# Search among crystals that contain potassium for a target maximum zone-centre phonon frequency without LO shift

This search looks among 13 crystals that contain potassium for a maximum zone-centre phonon frequency without LO shift of 131 cm⁻¹, within 30 cm⁻¹, calculating one candidate at a time with PBE in Quantum ESPRESSO 7.5.

Each candidate's volume per atom, known from earlier calculations, is given in the following table.

| candidate | volume per atom (Å³) |
|---|---|
| KMgSb (P4/nmm) | 32.5 |
| KAlF4 (I-4m2) | 16.8 |
| RbKGeF6 (P3m1) | 16.4 |
| KNaCl2 (R-3m) | 27.4 |
| KZnF3 (cubic perovskite) | 14.0 |
| RbKIBr (P4/mmm) | 44.9 |
| K5ICl4 (P4/mmm) | 34.6 |
| RbKCd2F6 (Fm-3m) | 18.0 |
| K2BrCl (P4/mmm) | 35.1 |
| KSbO2 (R-3m) | 17.1 |
| KSrCO3F (P-6m2) | 16.6 |
| KGaF4 (I-4m2) | 17.3 |
| KAu3O2 (P-3m1) | 25.0 |

Earlier results for crystals that contain potassium show that those with a larger volume per atom mostly have a lower maximum zone-centre phonon frequency without LO shift, and this guides the choice.

The search begins with KGaF4, which gives 594 cm⁻¹.

KMgSb follows, as its volume per atom of 32.5 Å³ is larger and the last result was too high. The result is 258 cm⁻¹.

A straight line through the last two results puts the target at a volume per atom of about 38.2 Å³. Of those left, K2BrCl comes nearest (35.1 Å³), and it gives 131 cm⁻¹.

That value lies within the tolerance, and the search among crystals ends here after three runs.